Target for this series: a longitudinal speed of sound of 4.74 km/s for CaS (rock salt), within 0.20 km/s, by adjusting the share of Ca replaced by Pb. Calculations are done with PET-OMAD-S in UPET. It should be recorded that runs were possible at 0, 25, 50, 75 and 100 % and at no other settings.

A first calculation was made at 75 %. It gave 3.74 km/s. As the value is too low and the direction is not yet known, a second point was calculated at 100 %. The result was 3.35 km/s. A linear estimate from the last two results places the target near 11 %. The run at 0 %, the closest setting available, gave 6.56 km/s. A straight line through the last two runs reaches the target at about 57 %. The nearest available setting, 50 %, gave 4.29 km/s. Since the results at 0 % and 50 % bracket the target, 25 % was chosen next. The result was 5.09 km/s. No available setting gives a result within the tolerance. The two settings on either side of the target of 4.74 km/s are 25 % and 50 %, and the closer of them is 25 %, which gave 5.09 km/s. Linear interpolation between their results indicates a setting of about 36 %.

All runs mentioned so far are summarised below, in the order they were made.

```
share replaced (%)  longitudinal speed of sound (km/s)
75                                                3.74
100                                               3.35
0                                                 6.56
50                                                4.29
25                                                5.09
```